The effective electron mass as a selection criterion for crystals of three elements

This experiment searches 8 crystals of three elements for an effective electron mass of 0.16 mₑ, allowing 0.03 mₑ either way. Each candidate is calculated separately with r2SCAN, using VASP. The table below summarises the band gap for each candidate, taken from earlier calculations.

| candidate | structure | band gap (eV) |
|---|---|---|
| LiSbSe2 | Pmmn | 0.4 |
| KCuO | I4/mmm | 1.6 |
| Sc2Sn2Se5 | Cm | 0.7 |
| Sc4InN5 | I4/m | 1.3 |
| HfSi3O8 | Fmm2 | 5.4 |
| Hf2CN4 | P-3m1 | 2.8 |
| Si8Ge7C | C2 | 0.6 |
| LuTaO4 | C2/m | 4.3 |

Earlier results for crystals of three elements show that those with a larger band gap mostly have a larger effective electron mass. This guides the choice of the next candidate.

The first candidate is LiSbSe2, with an effective electron mass of 0.05 mₑ. Because the last result falls short of the target, Sc2Sn2Se5 is taken next for its larger band gap of 0.7 eV. Its result is 0.86 mₑ. Since the value is too high, the next crystal should have a smaller band gap. The choice is Si8Ge7C, at 0.6 eV, and it yields 0.28 mₑ. The search ends here without a match. From the results so far and the rule that guided the search, the wanted crystal should have a band gap between 0.4 eV and 0.6 eV, but none of the untried candidates falls in that range. The closest result was that of LiSbSe2, with 0.05 mₑ.